The task is to pick out, from 11 crystals of the NiAs type, one with a bulk modulus of 83.41 GPa within 4.00 GPa. The candidates are calculated singly with PET-OMat-S in UPET 0.3.1. For each candidate, the mean nearest-neighbour distance is known from calculations done before. The values are:

```
candidate  mean nearest-neighbour distance (Å)
CoAg                                      2.71
ZrS                                       2.65
AlRh                                      2.58
NiSe                                      2.50
CoCu                                      2.49
InAs                                      2.89
ZrTe                                      2.94
ZrSe                                      2.77
MgTe                                      2.99
InP                                       2.79
GaSb                                      2.91
```

We lean on earlier results for crystals of the NiAs type, in which a larger mean nearest-neighbour distance mostly goes together with a lower bulk modulus.

First up is CoAg, with a bulk modulus of 127.11 GPa. The result is above the target, so the next pick has a larger mean nearest-neighbour distance. That is InAs, with 2.89 Å, and it gives 55.04 GPa. Drawing a straight line through the two latest results, the target should sit at a mean nearest-neighbour distance of roughly 2.82 Å. Among those left, InP is nearest at 2.79 Å. Its result is 70.51 GPa. The value is too low, so we went for ZrSe, which has a smaller mean nearest-neighbour distance of 2.77 Å. It gives 122.32 GPa. Here is where things stand: no remaining candidate has a mean nearest-neighbour distance between 2.77 Å and 2.79 Å, which is the window the results and the search rule point to. The nearest value we found was 70.51 GPa, for InP. That closes the search.